Calculations with LDA in the unnamed code are used to search 12 crystals of two elements. The target is a volume per atom of 33.6 Å³, with a tolerance of 0.5 Å³. One candidate is calculated at a time.

We already know the mean atomic mass of all candidates. It is listed below.

```
candidate,mean atomic mass (u)
AlCo (rock salt),43.0
NaCl (CsCl type),29.2
CaC2 (I4/mmm),21.4
TaN (NiAs type),97.5
PbS (zinc blende),119.6
SiO2 (P-1),20.0
Nb3Sn (Pm-3n),99.4
AlAs (zinc blende),51.0
BN (zinc blende),12.4
SiGe (P4_122),50.4
Ga2O3 (corundum),37.5
WP (zinc blende),107.4
```

The choice is guided by a trend. For crystals of two elements, those with a higher mean atomic mass mostly show a larger volume per atom. The search starts with Ga2O3, which gives 9.4 Å³. The result lies below the target. We therefore turn to a crystal with a higher mean atomic mass: WP, at 107.4 u. Its value is 19.1 Å³. Too low. We move to a higher mean atomic mass and select PbS, with 119.6 u. There the value is 33.9 Å³. With this result the target is met. The search ends here.